Problem: at which pressure does the lattice parameter a of ZnSnO2 (Pmm2) reach 5.42 Å, within 0.01 Å? Calculations with PET-MAD-S 1.6+D3(BJ) in UPET 0.3.1 answer this. The calculations are restricted to the settings 0, 2, 4 and 6 GPa.

The search begins at 0 GPa, where the value is 5.45 Å.

The last result is too high, and pressure usually shortens the lattice parameters. Accordingly, 2 GPa is tried next. It yields 5.42 Å. This meets the target 5.42 Å within the tolerance. The search ends, having taken two runs.